Picking a crystal from the crystals that contain germanium by its band gap

I want to find which of 15 crystals that contain germanium has a band gap of 3.6 eV, within 0.1 eV. I calculate the band gap for one candidate at a time with revPBE in GPAW. Before these runs, the structures were relaxed with r2SCAN.

Known beforehand for all candidates: the mean atomic mass, as follows.

\begin{tabular}{lr}
\hline
candidate & mean atomic mass (u) \\
\hline
Si3Ge (Fmm2) & 39 \\
GeSnTeSe (R3m) & 99 \\
Pt2SiGe (Pmc2\_1) & 123 \\
MgCdGePbO6 (R3) & 51 \\
MgCdSiGeO6 (R3) & 33 \\
ZrHfTiGeO8 (Pm) & 43 \\
Si3GeSn6 (Cm) & 87 \\
WGeO4 (Pnna) & 53 \\
Ge2SnTe3 (P4/mmm) & 108 \\
SiGe3Sn2 (Cm) & 81 \\
MoSiGe (Fdd2) & 66 \\
Ge6SnPbTe8 (Cm) & 111 \\
ZrPt3Si2Ge2 (Pm) & 110 \\
Si2GeSnO8 (C2) & 31 \\
HfSi2Ge4SnO16 (Cm) & 37 \\
\hline
\end{tabular}

From what I have seen before for crystals that contain germanium, the band gap tends to fall as the mean atomic mass rises. I pick candidates on that basis.

I started with Si3Ge and got 0.3 eV. That is too low, so next is a crystal with a lower mean atomic mass: Si2GeSnO8, at 31 u. It gives 3.6 eV. Close enough to 3.6 eV. This is the one.